## Finding a crystal with a wanted band gap among crystals of four elements

The question here is which of 13 crystals of four elements has a band gap of 0.6 eV, within 0.1 eV. We calculate the band gap one candidate at a time, with PBEsol in the unnamed code.

From earlier calculations, the mean nearest-neighbour distance of every candidate is already known:

| candidate | structure | mean nearest-neighbour distance (Å) |
|---|---|---|
| LuAlGa2O6 | Cm | 1.864 |
| AlGa2In2P5 | Cm | 2.395 |
| Sr2MgTeO6 | Fm-3m | 2.107 |
| Mg2Zn2Te3Se | R3m | 2.618 |
| CdHBrO | P6_3mc | 1.754 |
| Y4PIO4 | C2/m | 2.385 |
| Hf2Ti2TaN5 | Imm2 | 2.168 |
| Al2Ga3InN6 | P3m1 | 1.935 |
| CuAuPdSn2 | P3m1 | 2.632 |
| MgZr2As3Cl | P4/mmm | 2.632 |
| SrHfAl2O6 | R32 | 1.953 |
| MgZn3CdO5 | Cm | 1.987 |
| NbW2CN2 | C2 | 2.183 |

The search draws on a trend seen in earlier results for crystals of four elements: a larger mean nearest-neighbour distance mostly comes with a smaller band gap.

1. The first candidate is NbW2CN2, and its band gap comes out at 0.0 eV.
2. Since we fell short, the next choice is MgZn3CdO5, with a smaller mean nearest-neighbour distance of 1.987 Å. Its result is 0.7 eV.

Since the value is within the tolerance, this is the crystal the search was meant to find.